Here, 11 crystals of four elements are candidates, and the task is to find one whose shear modulus is 66.4 GPa, within 3.0 GPa. Shear modulus is calculated for each in turn with MACE-MPA-0 in MACE.

The table below lists the volume per atom of each candidate, taken from earlier calculations.

```
candidate             volume per atom (Å³)
HfTiNb2Si4 (R3m)                     17.09
ScAlGa4N6 (Cm)                       11.93
Na2Al3AgO6 (C2/m)                    10.31
SnPb2TeS2 (C2/c)                     29.29
Zr3Ta3Al2C4 (P3m1)                   14.42
Co2NiIrSi8 (C2/m)                    13.70
NiCuAg4Sb2 (Pmm2)                    18.02
GaIn2Bi2P (I-4m2)                    32.67
AlIn2P2N (P3m1)                      20.78
Na2In2SeO3 (Imm2)                    17.20
Ba4Zr3SnO12 (P4/mmm)                 15.25
```

The choice is guided by earlier results for crystals of four elements: those with a larger volume per atom mostly have a lower shear modulus. The first candidate is AlIn2P2N, with a shear modulus of 33.9 GPa. Too low. Next comes Zr3Ta3Al2C4, whose volume per atom is smaller at 14.42 Å³, and it gives 113.2 GPa. The last two results, joined by a straight line, suggest a volume per atom near 18.17 Å³. Next is NiCuAg4Sb2 (18.02 Å³), the closest remaining, with 15.1 GPa. From a linear estimate through the last two results, the target lies near a volume per atom of 16.14 Å³. The closest remaining candidate is Ba4Zr3SnO12, at 15.25 Å³, giving 83.8 GPa. A straight line through the last two results puts the target at a volume per atom of about 15.95 Å³. Of those left, HfTiNb2Si4 comes nearest (17.09 Å³), and it gives 64.1 GPa. That value lies within the tolerance, and the search among crystals ends here after five runs.